Our question concerns Si3GeO8 (C2/m): for which share of O replaced by N is its lattice parameter a equal to 8.5617 Å, within a tolerance of 0.0030 Å? We answer it by calculation, using SevenNet with SevenNet-0. The calculations can be carried out only at the following settings: 0, 4.17, 6.25 and 12.5 %.

Our starting point is 4.17 %, which gives 8.5803 Å.
We are above the target, and from one result we cannot yet tell the direction. We therefore calculate at 6.25 % as well, with the result 8.5877 Å.
We moved in the wrong direction, so the next setting is 0 %, on the other side. There we find 8.5633 Å.
With this result the target is met within the tolerance. In total the search required three runs.